The task is to locate the pressure for which the minimum direct gap of Li2Te (antifluorite) equals 3.42 eV, with a tolerance of 0.03 eV. All runs use PBEsol in GPAW. Runs can be carried out at 0, 1.5, 3 and 4.5 GPa, and at no other settings.

The search begins at 0 GPa, where the result is 3.21 eV. Because the opening run at the extreme end of the range already produced a value below the target, the search could move in one direction only. At 3 GPa the result was 3.59 eV. The last two runs, joined by a straight line, point to roughly 1.7 GPa. Since 1.5 GPa is the nearest setting available, it is calculated next and gives 3.42 eV. The result is close enough to the target value of 3.42 eV, so the search ends after three runs.